Which biaxial strain in the (100) plane gives the wanted in-plane stress for Ba2TaAlO6 (P4/mmm)

To find the biaxial strain in the (100) plane that gives Ba2TaAlO6 (P4/mmm) an in-plane stress of -3.402 GPa (within 0.700 GPa), I ran VASP 6.6.1 with PBEsol at several settings. We can only run it at -2, -1, +1 and +2 %.

First I tried -2 %. The result was -7.609 GPa. The value so far is too low. We know that more stretching needs more tensile stress. So I tried -1 % next. It gives -3.583 GPa. This lies within the tolerance of the target. The search took two runs.